A search through crystals of space group P3m1 that contain silicon for a wanted elastic constant C13

Which of 11 crystals of space group P3m1 that contain silicon has an elastic constant C13 of 139.95 GPa, within 4.00 GPa? To answer this, the elastic constant C13 was calculated one candidate at a time using PET-OMat-S in UPET. Earlier calculations provide the formation energy of all the candidates, and these values are collected in the following table.

```
candidate,formation energy (eV/atom)
Ta3Co2NiSi3,-0.32
Si6Ge7Pb2C,0.32
Ni2AuPtSi2,-0.31
Fe6Si3SnPb2,0.04
Co3Ni5Si2Ge2,-0.32
V2CoNi2Si4,-0.21
Si3Ge5Sn3C,0.26
Zr2Si3C5,-0.07
Co2NiMo2Si4,-0.16
Si5Ge5Sn2,0.08
NiPd2WSi2,-0.22
```

Earlier results for crystals of space group P3m1 that contain silicon show that those with a higher formation energy mostly have a lower elastic constant C13, and this trend was used to guide the choice of candidates.

1. The first calculation was done for Si6Ge7Pb2C, and the result is 46.36 GPa.
2. As this is too low, a crystal with a lower formation energy was needed, so V2CoNi2Si4 (formation energy of -0.21 eV/atom) came next and gave 128.25 GPa.
3. From a linear estimate based on the last two results, the target lies at a formation energy of about -0.29 eV/atom. I therefore chose Ni2AuPtSi2, the nearest remaining candidate with -0.31 eV/atom, which gives 107.09 GPa.
4. Contrary to the rule of thumb, the result for Ni2AuPtSi2 went away from the target, showing that the formation energy is not all that counts, and so the search carries on. Because the last result is too low, Ta3Co2NiSi3 was taken next, as its formation energy of -0.32 eV/atom is lower, and the calculation gives 139.05 GPa.

This meets the target of 139.95 GPa within the tolerance, so the search ends with this crystal after four runs.